Among 11 crystals with the half-Heusler structure, we look for a transverse speed of sound of 2.0 km/s within 0.1 km/s, running r2SCAN calculations in GPAW for one candidate at a time. Earlier calculations provide the volume per atom of each candidate, listed below.

| candidate | volume per atom (Å³) |
|---|---|
| ScPdSb | 21.306 |
| YNiSb | 21.095 |
| NbFeP | 14.140 |
| LiMgSn | 21.762 |
| ScPtSb | 21.394 |
| LuNiSb | 20.080 |
| TaFeSb | 17.290 |
| LiInGe | 20.982 |
| ScNiSb | 18.698 |
| TiFeTe | 16.653 |
| LiGaGe | 17.683 |

Earlier results for crystals with the half-Heusler structure show that those with a larger volume per atom mostly have a lower transverse speed of sound, and this guides the choice.

The search begins with ScNiSb. Its transverse speed of sound is 3.3 km/s. To bring the value down, we take LiMgSn, a crystal with a larger volume per atom of 21.762 Å³. The result is 2.0 km/s. This crystal meets the criterion, and the search closes.